Finding a crystal with a given ionisation energy among films with (11-20) faces

The aim is to find which of 9 films with (11-20) faces has an ionisation energy of 5.571 eV, within 0.080 eV. The ionisation energy is calculated with HSE06 in VASP, one candidate at a time. Before these calculations, all structures were relaxed with PBE. Previous calculations supply the band gap of all candidates, as shown in the table below.

```
candidate            crystal structure                    film  band gap (eV)
Al2TeC(11-20)                        –  7 Å, Te at the surface          1.500
MgGeN2(11-20)                     P3m1                   4.9 Å          1.925
Al3GaAs3P(11-20)                   R3m                  10.0 Å          1.520
SnPbTeS(11-20)                     R3m                   4.4 Å          1.835
LuF3(11-20)                      P-3m1                   5.8 Å          8.410
BeTe(11-20)                   wurtzite                   4.0 Å          3.766
GaInS3(11-20)                      R3c                  12.9 Å          2.455
Mg2Sn2TeSeC2(11-20)                  –  8 Å, Se at the surface          0.293
ScAlN2(11-20)                     P3m1                  10.0 Å          3.159
```

Previous work on films with (11-20) faces indicates that a larger band gap usually accompanies a higher ionisation energy. This relation helps decide which candidate to try next.

The first calculation, for Al2TeC(11-20), yields an ionisation energy of 5.144 eV.

To raise the value toward the target, we move to a larger band gap with MgGeN2(11-20), whose band gap is 1.925 eV. Its result is 5.989 eV.

The value is above the target. The next candidate therefore has a smaller band gap: Al3GaAs3P(11-20), at 1.520 eV, gives 5.785 eV.

What the results and the search rule suggest is a crystal with a band gap from 1.500 eV to 1.520 eV. No candidate that has not yet been tried lies in that interval. The search is therefore closed after three runs without a match, and the closest value reached was that of Al3GaAs3P(11-20), at 5.785 eV.